The target is an in-plane stress of 1.917 GPa for TmZn (CsCl type), within 0.200 GPa, and the setting to find is the biaxial strain in the (001) plane. The runs used PBEsol in VASP 6.6.1. We can only run the calculations at -2.4, -1.2, +1.2 and +2.4 %.

Starting at +1.2 % gives 0.941 GPa. The value so far is too low. Since more stretching needs more tensile stress, the next run was +2.4 %, which gave 1.937 GPa. That is within the tolerance of the target, so the search ends here. Exactly 1.917 GPa would correspond to about +2.38 %, by interpolation between the runs.